Using PBEsol in Quantum ESPRESSO, the transverse speed of sound is calculated candidate by candidate until one of the 15 crystals of the Cu3Au type comes within 0.07 km/s of 3.24 km/s. For each candidate, the table gives the mean atomic mass, which is known beforehand.

```
candidate  mean atomic mass (u)
LiLa3                    105.92
YPt3                     168.54
Pt3Pb                    198.11
Ni3Pb                     95.82
ScAl3                     31.48
LiPt3                    148.05
NbZn3                     72.26
HgPd3                    129.96
Ag3Sn                    110.58
InPd3                    108.52
PtRh3                    125.95
Ag3Hg                    131.05
HfAl3                     64.86
NiIr3                    158.84
YPd3                     102.04
```

Guided by earlier results for crystals of the Cu3Au type, the search assumes that a higher mean atomic mass mostly means a lower transverse speed of sound.

For Ag3Hg, the first candidate, the result is 1.51 km/s. The result falls short of the target. Moving to a lower mean atomic mass, the next candidate is HfAl3 (64.86 u), which gives 3.26 km/s. Here the search is complete. This is the crystal that matches 3.24 km/s.